The goal is a mean nearest-neighbour distance of 2.932 Å for CaSe (rock salt), within 0.001 Å. The setting varied is the strain along [111] under uniaxial stress. Calculations use PBEsol in VASP 6.6.1. Runs are possible only at the following settings: -1.2, 0, +1.2 and +2.4 %.

Run one uses 0 %. It yields 2.938 Å. The value so far is too high. Since stretching a crystal usually moves its atoms apart, the next setting is taken from the side this points to. That setting is −1.2 %. It gives 2.933 Å. The result matches the target of 2.932 Å within the tolerance. No further runs are needed.